Among 9 crystals that contain tantalum, we look for a bulk modulus of 213.47 GPa within 7.00 GPa. Candidates are run one after another with PBEsol in the unnamed code.

From earlier calculations, the formation energy of every candidate is already known:

| candidate | structure | formation energy (eV/atom) |
|---|---|---|
| TaSi3C4 | P3m1 | -0.0668 |
| TiTaV2Si4 | Pmm2 | -0.4294 |
| TaNbN2 | Amm2 | -1.2892 |
| Ti3TaSi4 | Pmm2 | -0.5233 |
| TaNb5N6 | P-62m | -1.3095 |
| TaNi2Si2 | I4/mmm | -0.5765 |
| TaIr | P4/mmm | -0.5878 |
| TaRh | P4/mmm | -0.4797 |
| Ta5NbN6 | P-62m | -1.2637 |

Earlier results for crystals that contain tantalum show that those with a higher formation energy mostly have a lower bulk modulus. This guides the choice of candidates. For TaNbN2, the first candidate, the result is 352.27 GPa. Above target, so we choose a higher formation energy. TaRh (-0.4797 eV/atom) gives 260.99 GPa. The value lies above the target. Next is TaSi3C4, whose formation energy of -0.0668 eV/atom is higher, and it gives 215.37 GPa. Here the search ends, since this is the crystal that was looked for.